**Young's modulus of crystals of space group Cm that contain carbon: search for a target value**

Among 12 crystals of space group Cm that contain carbon, one with a Young's modulus of 137 GPa (tolerance 10 GPa) is sought. Each candidate is calculated in turn at the SevenNet-l3i5 level in SevenNet. Values of formation energy for each candidate, from earlier calculations, are listed below.

```
candidate   formation energy (eV/atom)
TaNb2CN2                       -0.7826
NbW2C3                         -0.1620
Si3GeC2                         0.1258
TiTa2NbC4                      -0.7167
Si4Ge3SnC2                      0.1813
NbW4MoC6                       -0.1882
Si5Ge2SnC4                      0.2785
TaNb2P2C                       -0.6375
Hf3Nb4C3N4                     -1.0974
Hf7TiC5                        -0.8055
GePb2C                          0.9400
TiTa2CN2                       -0.8972
```

Among crystals of space group Cm that contain carbon, a higher formation energy has mostly been found together with a lower Young's modulus in earlier results. This trend is used to select candidates.

Starting with Si4Ge3SnC2, the result is 88 GPa.

The result falls short of the target. The next candidate has a lower formation energy: NbW2C3 (-0.1620 eV/atom), which gives 427 GPa.

The linear estimate is a formation energy of about 0.1317 eV/atom. Among the candidates not yet calculated, Si3GeC2 is closest with 0.1258 eV/atom. It gives 139 GPa.

This crystal is the one sought, and the search ends.